**Matching a chosen formation energy within a set of crystals of space group Cm that contain arsenic**

We want to find, among 12 crystals of space group Cm that contain arsenic, one with a formation energy of -0.236 eV/atom give or take 0.009 eV/atom. Each candidate is calculated in turn using VASP 6.6.1 with r2SCAN.

From earlier calculations, the volume per atom of every candidate is already known:

| candidate | volume per atom (Å³) |
|---|---|
| Ga3In3Sb5As | 30.85 |
| GaIn2AsP2 | 24.67 |
| AlGa3In2Sb3As3 | 27.58 |
| GaIn5As3P3 | 26.08 |
| Al3SbAs2 | 25.00 |
| Al2Ga3InAs5P | 23.26 |
| In3SbAsN | 25.38 |
| Al3InSb3As | 29.00 |
| AlGa4SbAs4 | 23.91 |
| Ga6SbAs2P3 | 22.35 |
| Ga2In4As3P3 | 25.09 |
| AlGaIn2Sb3As | 30.37 |

In earlier results for crystals of space group Cm that contain arsenic, the formation energy was mostly higher where the volume per atom was larger. We use that to pick the next candidate. We start with AlGa3In2Sb3As3, which gives -0.305 eV/atom. The result is below the target. Next is Al3InSb3As, whose volume per atom is larger at 29.00 Å³, and it comes out at -0.301 eV/atom. That is too low, so we move to a crystal with a larger volume per atom: AlGaIn2Sb3As, at 30.37 Å³. It gives -0.281 eV/atom. We need to go up, so we try Ga3In3Sb5As, whose volume per atom of 30.85 Å³ is larger. The calculation gives -0.241 eV/atom. The result lies within the tolerance, which makes this crystal the answer.